# Biaxial strain in the (0001) plane required for a target volume per atom in CuSe (P6_3/mmc)

The biaxial strain in the (0001) plane at which the volume per atom of CuSe (P6_3/mmc) reaches 21.0 Å³, within 0.1 Å³, is sought by calculations with MACE-MPA-0 in MACE 0.3.16. Runs are possible only at the following settings: -1.5, 0, +1.5 and +3 %.

A value of 20.6 Å³ results from the initial run at 0 %. Because stretching a crystal usually gives it more volume, and the value so far is too low, the search was moved to +1.5 %. A value of 21.0 Å³ was found. This lies within the tolerance of the target, and the search is stopped here.